The question addressed was at what biaxial strain in the (010) plane the volume per atom of MoB (Cmcm) would be 10.216 Å³, with a tolerance of 0.010 Å³. It was answered by a series of HSE06 calculations in the unnamed plane-wave code. No settings other than -0.5, 0, +0.5 and +1 % could be used for the runs.

The search began at 0 %, where the result was 10.147 Å³.

The current value was too low, and because stretching a crystal usually gives it more volume, the search turned to the side this implied. At +0.5 % the result was 10.211 Å³.

As this was within the tolerance, the search stopped at that point.